The task is to find, among 12 point defects in crystals that contain arsenic, a crystal whose change in volume per atom is 2.2 % to within 0.1 %. I run PBE calculations in VASP 6.6.1 for one candidate after another.

From earlier calculations I already know the distance to the site's neighbours of each candidate:

| candidate | crystal structure | defect | mean distance to neighbours (Å) |
|---|---|---|---|
| Al3InAs4 | P-43m | Si-doped, cell of 32 atoms | 2.4808 |
| Al4AsP3 | P-4m2 | 25% Ge, +1.5% biaxial strain in the (001) plane | 2.4534 |
| GaIn2As3 | P3m1 | 5.56% Te | 2.9136 |
| AlGaSbAs | R3m | Ge-doped, +2% biaxial strain in the (0001) plane, cell of 28 atoms | 2.5252 |
| Li2Fe2AsP | P4mm | C-doped, cell of 24 atoms | 1.8775 |
| Nb2AsP | Pc | Hf-doped, cell of 32 atoms | 2.6341 |
| AlInAs2 | R3m | 12.5% Sn | 2.7071 |
| AlInSbAs | R3m | Pb-doped, cell of 28 atoms | 2.8713 |
| Al3As2P | I-4m2 | Ga-doped, cell of 30 atoms | 2.4782 |
| Ga4In3As2P5 | Cm | 16.7% Sn | 2.6264 |
| In4AsP3 | R3m | Al-doped, cell of 32 atoms | 2.4428 |
| Al4Sb2AsP | Pm | Si-doped, cell of 32 atoms | 2.4554 |

For point defects in crystals that contain arsenic, earlier results suggest that the change in volume per atom is mostly larger where the distance to the site's neighbours is larger. I let this guide the search.

My first calculation is for Ga-doped Al3As2P, and it gives 0.0 %. The result lies below the target. Next I take Pb-doped AlInSbAs, with a larger distance to the site's neighbours of 2.8713 Å, and obtain 1.4 %. That is too low, so I turn to a crystal with a larger distance to the site's neighbours: GaIn2As3 with 5.56% Te, whose distance to the site's neighbours is 2.9136 Å. It gives 2.2 %. This is the crystal I was looking for, so the search ends here.